Here we search for the thickness of a film with (110) faces that gives TiC (zinc blende) an electron affinity of 3.296 eV, within 0.002 eV. Each run is a calculation with LAK in VASP 6.6.1. Keep in mind that the structures were first relaxed with PBEsol, and only then were the values calculated with another method. For this question, the runs are limited to 5, 8.3, 11.6 and 14.9 Å. Other settings cannot be computed here.

We start at 14.9 Å and get 3.290 eV. Here is what we know so far: the first run used the end of the range, and its value is too low. The remaining settings all lie on one side of it. Trying 11.6 Å next, we get 3.295 eV. This falls within the tolerance, so the search is finished.